Finding the right pressure for a target density of NaBr (rock salt)

For NaBr (rock salt), which pressure brings the density to 3.280 g/cm³, give or take 0.030 g/cm³? We find out by running PBE in CP2K. In this set of calculations, runs are possible at 0, 1.5, 3 and 6 GPa and nowhere in between.

The first run, at 0 GPa, gives 3.094 g/cm³. We are too low at the moment. Recall that pressure raises the density. Following that, we try 3 GPa next, which gives 3.461 g/cm³. The last two runs, joined by a straight line, point to roughly 1.5 GPa. We take 1.5 GPa, the nearest option, which gives 3.294 g/cm³. This is within the tolerance, and no further runs are needed.